For CsPbBrCl2 (P4/mmm), the aim is to find the biaxial strain in the (100) plane at which the band gap becomes 2.801 eV, within 0.010 eV. This was done with GLLB-SC, using GPAW. The relaxation of the structures was done separately, with r2SCAN, before these calculations. Keep in mind that we can run it at -3, -2, -1 and 0 %, and at no other setting.

The first setting tried was 0 %, and it gave 3.095 eV. The first run was at one end of the available settings, and its result came out too high. That leaves only the settings on one side, so the next run used -2 %, which gives 2.906 eV.

The linear estimate from the two latest runs is about -3.1 %. At -3 %, the nearest setting available, the result was 2.798 eV. That meets the target within the tolerance, so there was no need to go further. In all, the search used three runs.